### Tuning the lattice thermal conductivity at 300 K of SrS (rock salt) by biaxial strain in the (111) plane

Target: lattice thermal conductivity at 300 K of 10.98 W/(m K) for SrS (rock salt), within 0.30 W/(m K). Setting to vary: biaxial strain in the (111) plane. Calculations with PBEsol in Quantum ESPRESSO. Settings are limited to 0, +1.5, +3 and +4.5 %. Other values cannot be run.

Initial setting 0 %. Got 12.75 W/(m K). Too high at the first run, which sat at the edge of the settings. So we can only go one way. The next run uses +3 %. Result: 9.02 W/(m K). By a straight line through the last two points, the target lies at about +1.4 %. The run at +1.5 %, the closest setting available, gives 10.87 W/(m K). Close enough to 10.98 W/(m K). Search done after three runs.

The runs above, listed in order:

```
strain (%)  lattice thermal conductivity at 300 K (W/(m K))
0                                                     12.75
3                                                      9.02
1.5                                                   10.87
```